**A target density among crystals that contain magnesium**

Question: which of 10 crystals that contain magnesium has a density of 1.661 g/cm³, within 0.090 g/cm³? The density is calculated with PBE in the unnamed code, one candidate at a time. The mean atomic mass of each candidate is already known:

```
candidate,structure,mean atomic mass (u)
Mg4SiS2,I4/mmm,27.06
MgF3,P-6m2,20.32
MgBr3,P4/mmm,66.00
Mg3CdS4,Pm-3m,39.20
Mg2CdTe3,P6_3mc,90.64
Mg2CdSe3,P3m1,66.32
MgZn4O,P4/nmm,50.30
Mg5ZnS6,P31m,31.61
MgB3,P6/mmm,14.18
Mg3CdTe4,P3m1,86.97
```

Among crystals that contain magnesium, those whose mean atomic mass is higher have mostly shown a higher density in earlier results. The search uses this as a guide. First candidate: Mg5ZnS6, with a density of 2.321 g/cm³. The result is too high. Next comes MgF3, whose mean atomic mass is lower (20.32 u). It gives 2.260 g/cm³. To come down, the next choice is MgB3, whose mean atomic mass of 14.18 u is lower. It gives 1.702 g/cm³. With this result the search has found its crystal, after three runs.